**Finding the pressure at which Ca2ZrSnO6 (P4/mmm) reaches a target lattice parameter a**

For Ca2ZrSnO6 (P4/mmm), the pressure is varied until the lattice parameter a comes to 4.0456 Å, within 0.0030 Å. The calculations use rigid-ion Morse in LAMMPS 22 Jul 2025. Only the settings 0, 2.5, 5, 7.5 and 10 GPa are available for runs.

The first run, at 7.5 GPa, gives 4.0298 Å.

Value too low. The correction follows from the fact that pressure usually shortens the lattice parameters, so 2.5 GPa is run next and gives 4.0637 Å.

From the last two runs, a linear estimate gives roughly 5.2 GPa. The closest setting that can be used is 5 GPa. It yields 4.0462 Å.

This is within the tolerance, and the search ends after three runs.